For LaAlO3 (cubic perovskite), we want to find the strain along [111] under uniaxial stress at which the transverse strain comes to -0.14 %, within 0.03 %. We answer this with calculations using r2SCAN in VASP 6.6.1. The settings available to us are limited to -1.6, -0.8, +0.8 and +1.6 %, so the search has to stay within these values.

We begin at +1.6 %. This first run gives -0.29 %. Let us use what we know from physics. The current value is too low, and a crystal that is stretched in one direction usually shrinks across it. That points us toward +0.8 %, and the calculation gives -0.15 %. Because this is within the tolerance, the search is finished after two runs.